Goal: find the pressure at which the lattice parameter c of PdPt5SiGe2 (Amm2) is 6.542 Å, give or take 0.003 Å. The calculations are done with PBEsol in VASP. The available settings are 0, 3, 6 and 9 GPa, and no others can be run.

The first result, at 0 GPa, is 6.577 Å. So far the result is too high. The physics helps here: pressure usually shortens the lattice parameters. Following that, we go to 3 GPa, which gives 6.559 Å. The last two runs, joined by a straight line, point to about 5.8 GPa. So we take 6 GPa, the closest available setting, which gives 6.541 Å. That lands within the tolerance, so we are done after three runs.